This search looked among 9 crystals of space group R32 for one with a band gap of 1.928 eV, within 0.100 eV, calculating one candidate after another with PW91 in VASP 6.6.1. For each candidate the mean nearest-neighbour distance was known from earlier calculations, as listed in the following table.

| candidate | mean nearest-neighbour distance (Å) |
|---|---|
| Y2TiPbO6 | 2.0476 |
| Y2TiGeO6 | 2.0039 |
| SrAl2B2O7 | 1.5568 |
| SrAl2B2S7 | 1.9995 |
| Si5Sn | 2.6300 |
| SrAl2B2Se7 | 2.1380 |
| Au5Sn | 2.9525 |
| SrY2TiO6 | 2.0398 |
| Y2TiSnO6 | 2.0454 |

Previous results for crystals of space group R32 indicated that the band gap mostly fell as the mean nearest-neighbour distance rose, those with a larger mean nearest-neighbour distance having a smaller band gap. The search followed this.

1. The first candidate was SrAl2B2O7, with a band gap of 4.710 eV.
2. The result was too high. Next came SrAl2B2Se7, with a larger mean nearest-neighbour distance of 2.1380 Å, which gave 1.860 eV.

This was the crystal that was sought, and the search stopped after two runs.